We look for the strain along [0001] under uniaxial stress at which In4Ni5Cu3 (P3m1) has a volume per atom of 14.335 Å³, within 0.008 Å³, and run SevenNet-0 calculations in SevenNet to find it. The workflow accepts only -2, -1, 0, +1 and +2 % as settings, so the answer has to come from this list.

Starting at 0 %, we obtain 14.251 Å³. The current value is too low. Physics tells us that stretching a crystal usually gives it more volume. On that basis we pick +1 % next and get 14.294 Å³. From the last two runs, a linear estimate gives about +2.0 %. The nearest setting we can use is +2 %, and it gives 14.337 Å³. With this result inside the tolerance, the search is complete.

All runs from this page appear in the following table in the order in which they were made.

```
strain (%),volume per atom (Å³)
0,14.251
1,14.294
2,14.337
```